**Following the band gap of SiC (wurtzite) as the thickness of a hydrogen-capped film with (10-10) faces changes, up to the target value**

We want the thickness of a hydrogen-capped film with (10-10) faces at which SiC (wurtzite) has a band gap of 3.74 eV, give or take 0.02 eV. To find it we run HSE06@PBE calculations with GPAW. The crystal structures were relaxed beforehand with PBE, and these calculations start from those structures. What we have to work with is a fixed set of settings, namely 8, 10.7, 13.4 and 16.1 Å.

We start at 16.1 Å, which gives 3.51 eV.

An extreme setting was tried first, and its value is too low. The search therefore moves to the remaining side, starting with 13.4 Å, which yields 3.60 eV.

We're heading in the right direction, just not far enough yet. Going on to 10.7 Å gives 3.74 eV.

So we have hit the target of 3.74 eV within the tolerance, and it took three runs in total.